**Determination of the pressure that yields a prescribed lattice parameter a in Al4C3 (R-3m)**

The aim is a lattice parameter a of 3.32 Å for Al4C3 (R-3m), with a tolerance of 0.01 Å. The required pressure is located by a series of PBE calculations in Quantum ESPRESSO 7.5. The settings considered here are restricted to 0, 5, 10, 15 and 20 GPa.

The search is begun at 0 GPa, where 3.35 Å is found. It is known that pressure usually shortens the lattice parameters. With the current value too high, the calculation was therefore repeated at 5 GPa, which yielded 3.32 Å. This lies within the tolerance, and the search was concluded after two runs.